The search covers 10 crystals that contain aluminium. The goal is a bulk modulus of 114 GPa, within 6 GPa. Each candidate is calculated in turn with PET-OMat-S in UPET 0.3.1. The candidates and their formation energies from earlier calculations are listed in the table.

```
candidate    structure  formation energy (eV/atom)
AlGa6InSb8       F-43m                     -0.1287
Al4NiCuRhRu         Pm                     -0.6770
YScAl3N5            Cm                     -1.3451
ZrHfAl2Fe2       P-62m                     -0.3821
AlCuAgPt          Pmmm                     -0.3656
AlCu4Ag3          Pmm2                      0.0154
AlInCoCu          P4mm                     -0.1408
TiAl4Co6Mo      I4/mmm                     -0.4469
Ta6AlNi           Pm-3                     -0.1165
AlGaBiSb          P3m1                     -0.0138
```

The candidates are crystals that contain aluminium. In earlier results for such crystals, a higher formation energy mostly went with a lower bulk modulus. This rule guides the search.

The search starts with Al4NiCuRhRu. The result is 162 GPa. The result lies above the target. Next is AlCuAgPt, with a higher formation energy of -0.3656 eV/atom. It gives 146 GPa. That is too high. The next candidate has a higher formation energy. It is Ta6AlNi, at -0.1165 eV/atom, and it gives 174 GPa. Ta6AlNi moved the result the wrong way despite its formation energy. The formation energy does not decide everything. The search continues. Being too high, the value called for a crystal with a higher formation energy. AlCu4Ag3, at 0.0154 eV/atom, was chosen and gave 113 GPa. Its value meets the target of 114 GPa. This is the crystal that was looked for.